**Volume per atom of Mg2GaNi3 (R-3m) as a function of strain along [1-100] under uniaxial stress**

Calculations with SevenNet-l3i5, performed in SevenNet 0.13.0, are used to determine the strain along [1-100] under uniaxial stress at which Mg2GaNi3 (R-3m) attains a volume per atom of 13.927 Å³, within 0.010 Å³. The admissible settings for a run are limited to 0, +1.5, +3 and +4.5 %.

Starting at +1.5 %, the calculation gives 14.005 Å³. At this stage the result was too high. It is known that stretching a crystal usually gives it more volume. Accordingly, the search moved to 0 %, where the calculated value was 13.926 Å³. As this is within the tolerance of the target value, no further runs were made. The search required two runs.